The aim was to find the share of Nb replaced by Ta at which the band gap of Rb2KNb3O9 (P3m1) came to 4.02 eV, within 0.01 eV. The runs used HSE06 in the unnamed plane-wave code. Only a fixed set of settings was available for the simulations: 0, 33.3, 66.7 and 100 %.

At 66.7 %, the starting point, the result was 3.95 eV. Since the result fell short and a single run said nothing about the direction, 0 % was tried next. It gave 4.13 eV. The last two runs, joined by a straight line, pointed to roughly 41 %. At 33.3 %, the closest setting on offer, the result was 4.02 eV. This matched 4.02 eV closely enough, and the search was complete.